# Identification of a crystal of prescribed band gap among sheets that contain iodine

Among 8 sheets that contain iodine, a crystal with a band gap of 1.034 eV (tolerance 0.050 eV) is sought. Candidates are calculated one after the other with PBEsol using CP2K. The table below lists the candidates together with their mean nearest-neighbour distance, as obtained in earlier calculations.

```
candidate  mean nearest-neighbour distance (Å)
PdPtAsI                                  2.553
ZnSnI2Br4                                2.671
ZnSnI6                                   2.835
TaIN                                     2.338
VIN                                      2.241
HgI2                                     2.834
ZnGeI6                                   2.800
NbIN                                     2.352
```

For sheets that contain iodine, a larger band gap has mostly been found together with a larger mean nearest-neighbour distance in earlier results, and candidates are chosen on this basis.

The first crystal calculated is HgI2, with a band gap of 1.840 eV. Too high a value calls for a smaller mean nearest-neighbour distance, and PdPtAsI, with 2.553 Å, is calculated next, yielding 0.000 eV. A straight line through the last two results puts the target at a mean nearest-neighbour distance of about 2.711 Å. Of the remaining candidates, ZnSnI2Br4 comes nearest (2.671 Å) and gives 1.368 eV. On the basis of the results obtained and the rule by which the search was guided, the wanted crystal is expected to have a mean nearest-neighbour distance between 2.553 Å and 2.671 Å. No untried candidate falls within this range, and the search is therefore closed without a match. The closest result, 1.368 eV, was obtained for ZnSnI2Br4.